We have 9 crystals that contain iron and want the one whose density of states at the Fermi level is 0.687 states/eV per atom, give or take 0.020 states/eV per atom. Using PBE in Quantum ESPRESSO, we compute the density of states at the Fermi level candidate by candidate.

Earlier calculations give us the volume per atom of every candidate, listed below.

| candidate | structure | volume per atom (Å³) |
|---|---|---|
| ZnCrGaFe | P4mm | 13.451 |
| FeCo | CsCl type | 11.519 |
| FeMo | CsCl type | 13.635 |
| CaFeO2 | P4/mmm | 11.941 |
| ZnCrInFe | P4mm | 15.340 |
| Fe3Cu3Sn2 | P-6m2 | 14.302 |
| TiFe2BiO6 | R3 | 11.790 |
| ZnCrAlFe | P4mm | 13.378 |
| FeNi3 | Cu3Au type | 11.149 |

Among crystals that contain iron, a larger volume per atom mostly goes with a lower density of states at the Fermi level, according to earlier results. That helps us pick the next candidate. Starting with CaFeO2, we get 0.490 states/eV per atom. Too low, so we move to a smaller volume per atom and try FeNi3 (11.149 Å³), which gives 0.795 states/eV per atom. A linear estimate from the last two results points to a volume per atom of roughly 11.429 Å³. The closest remaining candidate is FeCo, at 11.519 Å³, which gives 0.680 states/eV per atom. This is the crystal we were looking for, found after three runs.